## Screening crystals that contain dysprosium by maximum atomic spin moment

The task is to find, among 13 crystals that contain dysprosium, a crystal whose maximum atomic spin moment is 4.82 μB within 0.01 μB. The calculations use PBE in VASP 6.6.1. They are done one candidate at a time.

The following table lists the mean nearest-neighbour distance of the candidates. All values come from earlier calculations.

| candidate | mean nearest-neighbour distance (Å) |
|---|---|
| DyClO (P4/nmm) | 2.54 |
| SrCaDySbO6 (F-43m) | 2.20 |
| DyBi2ClO4 (P4/mmm) | 2.42 |
| SrDyMgSbO6 (F-43m) | 2.20 |
| DyPtBi (half-Heusler) | 2.94 |
| KDyS2 (R-3m) | 2.89 |
| DyGa2 (P6/mmm) | 2.71 |
| DyPdBi (half-Heusler) | 2.93 |
| DyLuPt2Bi2 (P-4m2) | 2.90 |
| DyAgS2 (R-3m) | 2.77 |
| DyZn (CsCl type) | 3.13 |
| LaDyRu6B4 (P6/mmm) | 2.33 |
| DyAl2 (cubic Laves) | 2.95 |

Earlier results for crystals that contain dysprosium show a trend. Those with a larger mean nearest-neighbour distance mostly have a smaller maximum atomic spin moment. We use this to guide the choice. We calculate DyZn first. Its maximum atomic spin moment is 4.55 μB. We are below the target. We pick a crystal with a smaller mean nearest-neighbour distance. That is LaDyRu6B4, with 2.33 Å, and it gives 4.71 μB. The last result is too low. So the next candidate has a smaller mean nearest-neighbour distance: SrCaDySbO6, at 2.20 Å. It gives 4.82 μB. This is the crystal we were looking for. Its result matches the target, 4.82 μB.